Adjustment of the volume per atom of Ni7IrSi6Ge2 (Pm) by variation of the biaxial strain in the (001) plane

The volume per atom of Ni7IrSi6Ge2 (Pm) is to be brought to 12.93 Å³, within 0.02 Å³, by choice of the biaxial strain in the (001) plane. Runs at several settings are calculated with MACE-MPA-0 in MACE 0.3.16. Only the settings 0, +1, +2 and +3 % can be used for the runs.

At 0 %, a value of 12.81 Å³ is found in the first run. Because stretching a crystal usually gives it more volume, a value that is too low indicates on which side the next setting should lie. The setting +2 % was taken and yielded 13.03 Å³. From a straight line through the last two results, the target is expected near +1.1 %. The run is made at +1 % and gives 12.92 Å³. The target of 12.93 Å³ is reached within the tolerance. No further settings were tried.